### How the strain along [100] under uniaxial stress can be chosen to give Ba2HfTiO6 (P4/mmm) a required band gap

This section shows how the strain along [100] under uniaxial stress needed for a band gap of 2.219 eV in Ba2HfTiO6 (P4/mmm) can be found by calculation. We accept a deviation of 0.008 eV and use PBEsol in the unnamed code. It should be kept in mind that runs are possible at -3.6, -2.4, -1.2 and 0 % and at no other settings.

To begin with, we try 0 %, and the result is 2.384 eV.

Since the first run sat at the edge of the available settings and its value was too high, the remaining settings all lie on one side. Of these, -1.2 % is tried next and gives 2.356 eV.

The change went the right way but fell short. A further step, to -3.6 %, yields 2.218 eV.

With this result the target is met within the tolerance. In total the search required three runs.

An interpolation between the runs suggests that the value of exactly 2.219 eV corresponds to roughly -3.58 %.